### Searching crystals that contain arsenic for a wanted minimum direct gap

Task: among 8 crystals that contain arsenic, find one with a minimum direct gap of 3.3 eV, within 0.1 eV. Each candidate is calculated separately with PBE in VASP 6.6.1.

Known from earlier calculations, the volume per atom of each candidate is given in the following table.

| candidate | structure | volume per atom (Å³) |
|---|---|---|
| Li4AsH | I4_1/a | 15.11 |
| Ca4BiAsO | I4mm | 25.36 |
| AlGa4As4P | Cm | 23.09 |
| Au2SbAsO8 | C2 | 17.77 |
| Al2InAsP2 | P3m1 | 23.48 |
| LiZnAsO4 | I-4 | 13.47 |
| AlAuAsI | R3m | 28.44 |
| AlGa3As2P2 | P3m1 | 22.23 |

To pick the next candidate, we use a trend seen in earlier results for crystals that contain arsenic: a larger volume per atom mostly comes with a smaller minimum direct gap. First, Au2SbAsO8 is calculated, giving 1.9 eV. Since the result is too low, we pick a crystal with a smaller volume per atom, namely LiZnAsO4 (13.47 Å³), and get 3.3 eV. The search among the candidates therefore ends with this crystal, whose result lies within the tolerance.